**Biaxial strain in the (0001) plane required for a given strain normal to the plane of Al3GaAs3P (R3m)**

The aim is to find the biaxial strain in the (0001) plane at which Al3GaAs3P (R3m) has a strain normal to the plane of 0.5 %, within 0.1 %. The strain normal to the plane is calculated with PET-MAD-S 1.6 in UPET 0.3.1. Runs are possible only at the following settings: -2, -1, +1 and +2 %.

A first calculation at +2 % gives −0.9 %. So far the result is too low. It is known that a crystal that is stretched in a plane usually gets thinner across it. The next setting is therefore −1 %, and it yields 0.5 %. This is within the tolerance of the target, and the search stops after two runs.